The target is a band gap of 0.547 eV, with a tolerance of 0.080 eV, and the candidates are 10 crystals that contain aluminium. Their band gap is calculated individually with PBEsol in Quantum ESPRESSO. The geometries on which these values rest were obtained by relaxation with PBE.

The table below gives the known mean atomic mass of every candidate.

```json
[
  {"candidate": "Al2GaInN4 (I-42m)", "mean atomic mass (u)": 36.82},
  {"candidate": "Al3Ni2 (R-3m)", "mean atomic mass (u)": 39.67},
  {"candidate": "Al2FeNi (Heusler)", "mean atomic mass (u)": 42.13},
  {"candidate": "AlGa2InP4 (Pm)", "mean atomic mass (u)": 50.64},
  {"candidate": "Al3GaB2As6 (Cm)", "mean atomic mass (u)": 51.82},
  {"candidate": "Al6WO12 (R-3)", "mean atomic mass (u)": 28.30},
  {"candidate": "AlIn4As5 (R3m)", "mean atomic mass (u)": 86.09},
  {"candidate": "Al2Cu3Rh3 (R-3m)", "mean atomic mass (u)": 69.17},
  {"candidate": "Al2CoRh (P4/mmm)", "mean atomic mass (u)": 53.95},
  {"candidate": "Al4GaInN6 (Cm)", "mean atomic mass (u)": 31.38}
]
```

Among crystals that contain aluminium, a higher mean atomic mass has mostly gone with a smaller band gap in earlier results, and the choice is made accordingly. The search begins with Al4GaInN6. Its band gap is 2.063 eV. Too high a result calls for a higher mean atomic mass. The candidate Al3GaB2As6, at 51.82 u, gives 0.588 eV. This is the crystal that was looked for, and the search stops here.